We searched for the pressure that brought the lattice parameter a of HfTiSn2O6 (I4mm) to 5.5773 Å, to within 0.0050 Å, using PBEsol calculations in SIESTA. Only a fixed set of settings was available for the simulations: 0, 4, 8 and 12 GPa.

The initial run was made at 0 GPa and gave 5.6031 Å.
With the current value too high, the search drew on a basic fact: pressure usually shortens the lattice parameters. Following it, the next run was made at 4 GPa and gave 5.5750 Å.
This result fell within the tolerance, so no further runs were needed. In all, the search took two runs.
An interpolation between the runs put the exact value of 5.5773 Å at about 3.67 GPa.